Searching crystals with the rock-salt structure for a target density

Among 9 crystals with the rock-salt structure, the aim is to find one whose density equals 6.7 g/cm³ to within 0.3 g/cm³. Candidates are calculated one after another with RPBE+D3(BJ) in the unnamed code.

The mean atomic mass of each candidate is already known and is listed below.

```
candidate  mean atomic mass (u)
ZrN                        52.6
ZrC                        51.6
TiC                        29.9
NiO                        37.3
HfN                        96.2
HfC                        95.3
CoO                        37.5
MnO                        35.5
NbC                        52.5
```

The choice of candidates is guided by earlier results for crystals with the rock-salt structure, in which a higher mean atomic mass mostly coincides with a higher density.

For NbC, the first candidate, the calculation gives 8.7 g/cm³.

Too high a value calls for a lower mean atomic mass, so CoO (37.5 u) follows. It gives 6.5 g/cm³.

This crystal fulfils the condition, which concludes the search.